**Tuning the density of LaAu (Cmcm) through the pressure**

The aim is to find the pressure at which the density of LaAu (Cmcm) reaches 10.63 g/cm³, within 0.01 g/cm³. Calculations with PBEsol in VASP 6.6.1 are used to answer this. The choice is limited to 0, 0.5, 1 and 2 GPa, because runs were possible only at these settings.

The search begins at 0 GPa, and the result there is 10.50 g/cm³. Up to this point the value was too low. It is known that pressure raises the density, so the search moved to 1 GPa and obtained 10.63 g/cm³. The result lies close enough to 10.63 g/cm³ to count as a match, and the search stopped here.